The task is to find, among 13 crystals that contain hafnium, one with a Debye temperature of 462 K to within 6 K. Candidates are calculated one by one with PET-OMat-S in UPET.

The following table gives, for each candidate, the mean nearest-neighbour distance as found in earlier calculations.

```
candidate,structure,mean nearest-neighbour distance (Å)
Hf4CN2,I4/mmm,2.242
Hf2CrN3,P-3m1,2.177
HfVN2,R3m,2.004
Ca2HfPtO6,C2/m,2.117
HfPdTe4,P-3m1,2.804
Hf3Co4Ni2Si6,Fmmm,2.366
ZrHfSi3Ge,Cm,2.603
HfCo2NiSi4,Pm,2.353
HfTa4W2C7,R3m,2.219
Hf2Co4Si3Ge,Amm2,2.363
ZrHfTaN3,P-3m1,2.241
HfNb3O8,C2/m,2.065
Zr2HfWO8,P-4m2,2.112
```

For crystals that contain hafnium, earlier calculations indicate that the Debye temperature is mostly lower where the mean nearest-neighbour distance is larger. The selection of candidates follows this trend.

The first calculation, for Hf2Co4Si3Ge, yields 438 K. With the result below the target, Hf4CN2 follows, having a mean nearest-neighbour distance of 2.242 Å, which is smaller. Its result is 421 K. Hf4CN2 does not follow the expected tendency: its result moves away from the target, so factors other than the mean nearest-neighbour distance play a part. With the result below the target, Hf2CrN3 follows, having a mean nearest-neighbour distance of 2.177 Å, which is smaller. Its result is 526 K. A linear estimate from the last two results places the target near a mean nearest-neighbour distance of 2.217 Å. The closest remaining candidate is HfTa4W2C7, at 2.219 Å, which yields 530 K. With HfTa4W2C7, the search moves away from the target despite the rule of thumb, indicating that more than the mean nearest-neighbour distance matters. With the result above the target, ZrHfTaN3 follows, having a mean nearest-neighbour distance of 2.241 Å, which is larger. Its result is 459 K. As the value meets the target of 462 K within the tolerance, the search ends with this crystal.